# Finding the biaxial strain in the (110) plane that gives PbTiO3 (P4mm) its target volume per atom

This memo tracks a search: for PbTiO3 (P4mm), what biaxial strain in the (110) plane brings the volume per atom to 14.009 Å³ within 0.040 Å³? Each run uses PBE in Quantum ESPRESSO. For this study, runs are limited to -3.6, -2.4, -1.2 and 0 %, with nothing in between.

First up is -2.4 %, giving 13.474 Å³. So far the result is too low. We know that stretching a crystal usually gives it more volume, so that points to 0 % as the next setting. It gives 13.991 Å³. The search ends here, since this is within the tolerance. Total: two runs.